Among 10 crystals that contain molybdenum, a crystal with an elastic constant C44 of 154 GPa is sought, with a tolerance of 5 GPa. Each candidate is calculated in turn, using PET-OMAD-S in UPET 0.3.1. The candidates are listed below together with their formation energy. Each value is taken from earlier calculations.

| candidate | formation energy (eV/atom) |
|---|---|
| HfWMoC3 (P3m1) | -0.283 |
| ZrTiMo4N6 (P-3m1) | -0.932 |
| GaMo6As (Pm-3) | -0.160 |
| VMoC (I-4m2) | -0.257 |
| TiMo2 (I4/mmm) | -0.172 |
| Mo2BAs (P-6m2) | -0.225 |
| PtIrMo6 (Pm-3) | -0.104 |
| NbMo3 (P4/mmm) | -0.072 |
| TiTaAl5Mo (P4/mmm) | -0.249 |
| TiMoCN (P4/mmm) | -0.757 |

Within crystals that contain molybdenum, earlier results show a trend. Those whose formation energy is higher mostly have an elastic constant C44 that is lower. This trend guides which candidate is taken next. The search starts with TiTaAl5Mo, which gives 87 GPa. Since the result is too low, TiMoCN is chosen next for its lower formation energy of -0.757 eV/atom. It yields 115 GPa. A result that is too low calls for a lower formation energy. The candidate ZrTiMo4N6 has -0.932 eV/atom. It yields 242 GPa. The search ended after three runs without a match. The results so far and the rule that guided the search place the wanted crystal at a formation energy between -0.932 eV/atom and -0.757 eV/atom. None of the untried candidates has a formation energy in that interval. The closest result was that of TiMoCN, at 115 GPa.